Setting the mean nearest-neighbour distance of WMoN2 (Pmc2_1) by adjustment of biaxial strain in the (010) plane

This memo describes a search for the biaxial strain in the (010) plane at which WMoN2 (Pmc2_1) has a mean nearest-neighbour distance of 2.1342 Å, with a tolerance of 0.0008 Å. The calculations use PBEsol in VASP. Only the following settings can be evaluated: -2.4, -1.6, -0.8 and 0 %.

An initial run is made at 0 % and gives 2.1458 Å. The value so far is too high. Since stretching a crystal usually moves its atoms apart, the next run uses −1.6 %, which gives 2.1345 Å. This meets the tolerance, and the search is complete after two runs.